Calculations in VASP with PBEsol are used here. They should find the pressure at which CoPt2RuSi4 (Pm) reaches a lattice parameter a of 5.3993 Å, within 0.0010 Å. Only a limited set of settings is available. It consists of 0, 1.5, 3, 4.5 and 6 GPa.

Run one is at 0 GPa. It yields 5.4194 Å. Our value is too high. Because pressure usually shortens the lattice parameters, the search moves toward 1.5 GPa. That run gives 5.4119 Å. The linear estimate from the last two runs is 4.0 GPa. Nearest to that is 4.5 GPa, which gives 5.3996 Å. This is within the tolerance. The search ends.